### Finding the biaxial strain in the (0001) plane at which MoSe2 (P6_3/mmc) reaches a target maximum zone-centre phonon frequency without LO shift

To find the biaxial strain in the (0001) plane at which the maximum zone-centre phonon frequency without LO shift of MoSe2 (P6_3/mmc) is 351.39 cm⁻¹, within 0.50 cm⁻¹, I ran a series of calculations with r2SCAN+D3(BJ) in the unnamed plane-wave code. Runs are possible only at -1.5, -0.75, 0, +0.75 and +1.5 %, so that is the set of settings to choose from.

The first setting was −0.75 %, with a result of 358.66 cm⁻¹.
Since the result was too high and one point alone gives no direction, I added a run at +0.75 %, which came out at 354.09 cm⁻¹.
A linear estimate from the last two runs gives roughly +1.64 %, and since +1.5 % is the nearest available setting, I ran that and obtained 351.58 cm⁻¹.
Since this lies within the tolerance, the search was complete after three runs.